### A worked search: maximum atomic spin moment across crystals with the spinel structure that contain oxygen

Which crystal should we pick? The candidates are 9 crystals with the spinel structure that contain oxygen. The goal is a maximum atomic spin moment of 0.65 μB, within 0.10 μB. We compute the maximum atomic spin moment of each candidate separately, with LDA in VASP 6.6.1. We already know the volume per atom of every candidate from earlier calculations. Here they are.

| candidate | volume per atom (Å³) |
|---|---|
| CdNi2O4 | 10.429 |
| Al2CoO4 | 9.175 |
| MgMn2O4 | 9.447 |
| CdCu2O4 | 10.917 |
| ZnNi2O4 | 9.382 |
| GeFe2O4 | 10.172 |
| CoRh2O4 | 10.398 |
| Mg2VO4 | 9.994 |
| Fe2SiO4 | 9.427 |

For crystals with the spinel structure that contain oxygen, past results show a trend. When the volume per atom is larger, the maximum atomic spin moment is mostly smaller. We let this guide the search. We start with CdCu2O4. The result is 0.37 μB. Since the value is too low, a crystal with a smaller volume per atom is chosen next. This is CdNi2O4, with 10.429 Å³, and it gives 0.59 μB. This crystal meets the target, 0.65 μB, and we stop after two runs.